Goal: find the shear strain between [0001] and [1-100] at which NbCo6Si3Ge3 (P6mm) has a mean nearest-neighbour distance of 2.3411 Å, within 0.0010 Å. We use PBEsol calculations in VASP 6.6.1. The data set covers 0, +1.5, +3 and +4.5 % and no other settings.

Run 1 is at 0 %. The result is 2.3594 Å. The first result, from an end setting, was too high. Settings on one side are all that is left. We try +1.5 % next. The result is 2.3507 Å.

A linear estimate places the target at about +3.2 %. So the next run is at +3 %, which gives 2.3413 Å. That is within the tolerance. In total the search took three runs.

All runs from this search are listed below in the order they were made.

\begin{tabular}{lr}
\hline
strain (\%) & mean nearest-neighbour distance (Å) \\
\hline
0 & 2.3594 \\
1.5 & 2.3507 \\
3 & 2.3413 \\
\hline
\end{tabular}